### Choosing the biaxial strain in the (001) plane for a desired density in Ba3Zr2S7 (I4/mmm)

This section determines the biaxial strain in the (001) plane for which Ba3Zr2S7 (I4/mmm) attains a density of 4.24 g/cm³, to within 0.01 g/cm³, using PBE calculations in the unnamed code. For this question, the available settings are -2.4, -1.6, -0.8 and 0 %. Runs at any setting in between cannot be made.

The search begins at 0 %, where the result is 4.19 g/cm³. So far the value is too low. Since stretching a crystal usually lowers its density, the next setting should lie on the side that corrects this, and -0.8 % was chosen. It gave 4.24 g/cm³. With this result the target of 4.24 g/cm³ is met within the tolerance, and the search ends.